The task is to find the biaxial strain in its plane at which the minimum direct gap of TlI (single layer) reaches 3.25 eV, within 0.01 eV. We answer it with LAK calculations in VASP. The crystal structures had been relaxed beforehand with a different method, r2SCAN+rVV10. Here the available settings are 0, +1.5, +3 and +6 %, and results exist for no others.

A first calculation at 0 % yields 3.22 eV. We started at one end of the available settings, and the value there is too low. Only the settings on the opposite side can help, so the next run uses +3 % and yields 3.28 eV. A straight line through the last two runs reaches the target at about +1.5 %. The nearest available setting is +1.5 %, which gives 3.25 eV. Since this lies within the tolerance of the target value, we stop here, having made three runs in total.